## Search over strain along [1-100] under uniaxial stress for a target transverse strain in CoO (R-3m)

At which strain along [1-100] under uniaxial stress does the transverse strain of CoO (R-3m) come to 0.380 %, within 0.070 %? We answer this with PBEsol runs in VASP. The setup allows runs at -2.4, -1.2, +1.2 and +2.4 % and at no other settings.

Starting point +1.2 %. Result: −0.343 %.

The current value is too low. Because a crystal that is stretched in one direction usually shrinks across it, the search continues with −1.2 % and gets 0.343 %.

That is within the tolerance. The search takes two runs in total.